Finding the strain along [001] under uniaxial stress that gives ScNbO4 (P2/c) a chosen uniaxial stress

Using the unnamed code with HISS, we search for the strain along [001] under uniaxial stress at which ScNbO4 (P2/c) reaches a uniaxial stress of -2.1 GPa, within 0.5 GPa. Calculations are available only at the following settings: -2, -1, +1 and +2 %.

We start at +2 % and obtain 4.8 GPa. The value so far is too high. Since more stretching needs more tensile stress, the next setting should lie on the side this indicates, so we try -1 %. It gives -2.4 GPa.

The result lies within the tolerance, so no further runs are needed. If we interpolate between the runs, exactly -2.1 GPa corresponds to about -0.88 %.